Target mean nearest-neighbour distance for HfTaSnS6 (P3m1), varying the pressure

For HfTaSnS6 (P3m1), the pressure is varied until the mean nearest-neighbour distance is 2.5031 Å within 0.0010 Å. Each run is a PBE+D3(BJ) calculation in VASP 6.6.1. Runs are possible only at 0, 1, 2, 3 and 4 GPa.

At 0 GPa the result is 2.5244 Å.

Current result too high, and pressure usually brings the atoms closer together, so the search moves to 2 GPa. Result: 2.5133 Å.

A linear estimate from the last two runs points to about 3.8 GPa. The closest available setting, 4 GPa, gives 2.5034 Å.

Target reached within the tolerance after three runs, so no further runs are needed.

The runs, in the sequence they were carried out:

| pressure (GPa) | mean nearest-neighbour distance (Å) |
|---|---|
| 0 | 2.5244 |
| 2 | 2.5133 |
| 4 | 2.5034 |